We want to find the strain along [0001] under uniaxial stress at which AlInO3 (P6_3/mmc) has a transverse strain of -0.169 %, within 0.030 %. To find it, we use calculations with PBEsol, carried out in VASP. Calculations are available only at the following settings: -1, -0.5, +0.5 and +1 %.

The first run, at -1 %, gives 0.317 %. The value so far is too high. Since a crystal that is stretched in one direction usually shrinks across it, the next setting should lie on the side this indicates, so we try -0.5 %. It gives 0.156 %. From a straight line through the two most recent results, the target lies at about +0.51 %. So the next run is at +0.5 %, the nearest available setting. It gives -0.152 %. With this, the target of -0.169 % is met within the tolerance, and the search is complete.

To summarize, the table that follows gives each run in turn, in the order in which they were made.

| strain (%) | transverse strain (%) |
|---|---|
| -1 | 0.317 |
| -0.5 | 0.156 |
| 0.5 | -0.152 |